Calculations with PBEsol in VASP 6.6.1 were used to establish the biaxial strain in the (001) plane at which Ni2PdPtGe4 (Pm) attained a density of 10.011 g/cm³, with a tolerance of 0.020 g/cm³. The grid of settings comprised -2.4, -1.2, 0, +1.2 and +2.4 % only.

The search began at 0 %, where the value was 10.120 g/cm³. The value obtained so far was too high. Since stretching a crystal usually lowers its density, the next run used +2.4 %, which gave 9.899 g/cm³. From the last two points, a linear estimate put the target at roughly +1.2 %. The closest setting, +1.2 %, was used next and gave 10.008 g/cm³. This lay close enough to the target of 10.011 g/cm³, and the search stopped after three runs.